Sought here is a crystal among 13 crystals of two elements with a bulk modulus of 61.43 GPa, within 6.00 GPa. Values come from rigid-ion Morse in LAMMPS, one candidate at a time.

Each candidate's volume per atom, known from earlier calculations, is shown in the table.

```
candidate	structure	volume per atom (Å³)
TiO2	Fd-3m	23.276
Sc2O3	R-3	12.370
TiO2	Pbca	10.811
CaO	rock salt	13.608
TiO2	I4_1/amd	11.413
ZrO2	I4_1/amd	14.248
SiO2	R32	16.185
SiO2	Fd-3m	17.010
Sc2O3	R-3c	11.744
SrO	zinc blende	23.181
SrO	P6_3/mmc	20.986
GeO2	P4_2/mnm	9.404
SnO2	P4_2/mnm	11.967
```

Guiding the choice is a trend from earlier results for crystals of two elements: those with a larger volume per atom mostly have a lower bulk modulus. A first calculation, for Sc2O3 (R-3), returns 164.52 GPa. That is too high, so a crystal with a larger volume per atom is next: SiO2 (Fd-3m), whose volume per atom is 17.010 Å³. It gives 130.79 GPa. With the value too high, SrO (P6_3/mmc) is tried next for its larger volume per atom of 20.986 Å³. Result: 56.82 GPa. That matches the target of 61.43 GPa, so this is the crystal the search was looking for. Total: three runs.